Results of the band gap search over crystals that contain gallium

Among 13 crystals that contain gallium, I looked for one with a band gap of 0.897 eV, within 0.200 eV, calculating one at a time with GLLB-SC in GPAW 26.7.0. All structures had been relaxed beforehand with r2SCAN. Here are the known values of the mean atomic mass for all the candidates.

```
candidate    structure  mean atomic mass (u)
GaAgSe2          I-42d                  83.9
AlGa2N3           P3m1                  34.7
Al2GaN3          P-3m1                  27.6
Ga2O3             R-3c                  37.5
AlGa2As3          Imm2                  65.2
GaAlAs2            R3m                  61.6
Ga4SnSe7            Pc                  79.2
ScGaN2            P3m1                  35.7
Ga7BAs8             Pm                  68.6
Ga3AlN4           C2/m                  36.5
GaInS3            C2/m                  56.1
AlGaIn2AsP3       Amm2                  61.8
Al3GaSb4         P-43m                  79.7
```

Among crystals that contain gallium, a higher mean atomic mass has mostly gone with a smaller band gap in earlier results. That steered which candidate I picked next.

The first candidate was AlGaIn2AsP3, and its band gap came out as 1.518 eV. Too high, so I picked Ga7BAs8, whose mean atomic mass of 68.6 u is higher. Its result was 0.840 eV. So the answer is Ga7BAs8, at 0.840 eV. It took two runs.